To find which of 11 crystals that contain phosphorus comes within 0.0200 Å of a mean nearest-neighbour distance of 2.4223 Å, I ran PBE in VASP 6.6.1 for one candidate at a time. Below is the mean atomic mass of each candidate, which is already known.

| candidate | mean atomic mass (u) |
|---|---|
| Ga3In2P5 (Imm2) | 59 |
| BeSnP2 (I-42d) | 47 |
| GaIn2P3 (Cc) | 65 |
| In2SbP (Pmm2) | 96 |
| NiAgP (Pnma) | 66 |
| AlGa3Sb3P (Cm) | 79 |
| GaIn4As2P3 (I-4m2) | 77 |
| Ca3Hg3AsP2 (P-62m) | 95 |
| Zn2GeP2Cl2 (C2) | 48 |
| Al4SbPN2 (P3m1) | 36 |
| AlP (WC type) | 29 |

In earlier results for crystals that contain phosphorus, the mean nearest-neighbour distance was mostly larger where the mean atomic mass was higher. I took this as the guide for the search.

The first candidate is Ca3Hg3AsP2, with a mean nearest-neighbour distance of 2.9570 Å. Too high. I moved to a lower mean atomic mass with BeSnP2 (47 u), which gives 2.2828 Å. A linear estimate through the last two results puts the mean atomic mass at about 57 u. The nearest remaining crystal, Ga3In2P5 at 59 u, gives 2.4171 Å. This crystal is the one being sought, so the search ends after three runs.